Calculations with SevenNet-l3i5 in SevenNet 0.13.0 determine which strain along [100] under uniaxial stress brings the transverse strain of PdPt3Si3Ge (Pm) to 0.80 %, within 0.08 %. For this search, runs are limited to -2, -1, +1 and +2 %.

Run 1 is made at +1 %. Result: −0.40 %.

With the result too low, the search turns to the side indicated by physics: a crystal that is stretched in one direction usually shrinks across it. Accordingly, −1 % is run next and returns 0.41 %.

Fitting a straight line to the last two results puts the target near −2.0 %. The run is made at −2 %, the nearest available setting, and gives 0.82 %.

With this result inside the tolerance of the target, the search is complete.